What biaxial strain in the (110) plane gives CsBr (CsCl type) a static permittivity of 8.2, within 0.1? PBEsol calculations in Quantum ESPRESSO 7.5 provide the answer. Calculations are available only at -2.4, -1.2, 0, +1.2 and +2.4 %.

A first run at +2.4 % yields 9.2.
At the first setting, which lies at one end of those available, the value is too high. It follows that the next candidate is 0 %. This run gives 8.2.
This meets the target of 8.2 within the tolerance after two runs.